NbP (I4_1md): in-plane stress against biaxial strain in the (110) plane

We search for the biaxial strain in the (110) plane that brings the in-plane stress of NbP (I4_1md) to 2.941 GPa. The tolerance is 0.600 GPa. All runs use PET-MAD-S 1.6 in UPET 0.3.1. The runs are limited to -1.5, -0.75, +0.75 and +1.5 %.

The first run, at +1.5 %, gives 5.383 GPa. So far the result is too high. Since more stretching needs more tensile stress, the next run uses -0.75 %. The result is -2.988 GPa. Drawing a straight line through the last two results gives about +0.84 %. The nearest setting we can use is +0.75 %. There the value is 2.700 GPa. This is within the tolerance of the target, 2.941 GPa. The search ends here, after three runs.